At which thickness of a film with (11-20) faces does the electron affinity of Cs2O (R-3m) reach 1.23 eV, within 0.01 eV? I answered this with TPSS calculations in VASP. The crystal structures were relaxed with r2SCAN before these calculations. Runs are possible at 6.2, 10.3, 14.4 and 18.6 Å and at no other settings.

Starting at 10.3 Å, I get 1.11 eV. The result is too low. I made a second run at 18.6 Å to find the direction, and it gives 1.05 eV.

Wrong direction. Next is 6.2 Å, on the other side, giving 1.23 eV. That is close enough to 1.23 eV, so I ended the search here.